What we set out to find was the pressure that brought the mean nearest-neighbour distance of In2PTe (Imma) to 2.7277 Å within 0.0020 Å, using LDA calculations in CP2K. Only the settings 0, 2, 4, 6 and 8 GPa are admissible for the calculations.

The first run, at 0 GPa, gave 2.7509 Å. At this point the value was too high. We knew that pressure usually brings the atoms closer together, so we moved to 2 GPa, which gave 2.7384 Å. We drew a straight line through the last two points, which hit the target near 3.7 GPa. We ran at 4 GPa, the closest setting we had, and got 2.7264 Å. The run at 4 GPa gave 2.7264 Å, which met the target of 2.7277 Å. In all we had made three runs.

The table below lists every run described above, in the order they were made.

```
pressure (GPa)  mean nearest-neighbour distance (Å)
0                                            2.7509
2                                            2.7384
4                                            2.7264
```